Question: at which strain along [100] under uniaxial stress does the density of Na2LaYO4 (C2/m) reach 4.740 g/cm³, within 0.005 g/cm³? Calculations with r2SCAN in VASP 6.6.1 answer it. We can run at -3, -2, -1 and 0 % only.

The first run, at 0 %, gives 4.700 g/cm³.

Stretching a crystal usually lowers its density. With the current value too low, the next setting is −1 %, which yields 4.737 g/cm³. With this result inside the tolerance, the search is complete.